# The strain along [11-20] under uniaxial stress at which InGaZnO4 (R3m) reaches a chosen volume per atom

At which strain along [11-20] under uniaxial stress does the volume per atom of InGaZnO4 (R3m) reach 12.27 Å³, within 0.01 Å³? To answer this I ran calculations with PBE in VASP 6.6.1. As it stands, we can compute results at 0, +0.8, +1.6 and +2.4 % and at no other settings.

A first run at +0.8 % gave a value of 12.21 Å³. It is known that stretching a crystal usually gives it more volume. As the value was too low, the next run used +2.4 %, and the result was 12.27 Å³. At +2.4 % the value of 12.27 Å³ meets the target of 12.27 Å³, and the search was complete after two runs.